Setting the volume per atom of CaSO4 (F-43m) through the choice of strain along [111] under uniaxial stress

We look for the strain along [111] under uniaxial stress that brings the volume per atom of CaSO4 (F-43m) to 25.755 Å³, to within 0.010 Å³, with PBE calculations run in the unnamed code. No setting other than -2, -1, 0, +1 and +2 % can be run.

At 0 %, the first result is 25.881 Å³. The value so far is too high. Since stretching a crystal usually gives it more volume, the next setting is -1 %, which gives 25.827 Å³. The linear estimate from the last two runs is about -2.3 %, so the next run is at -2 %, the closest available setting: 25.762 Å³. The result is close enough to 25.755 Å³, and the search ends here.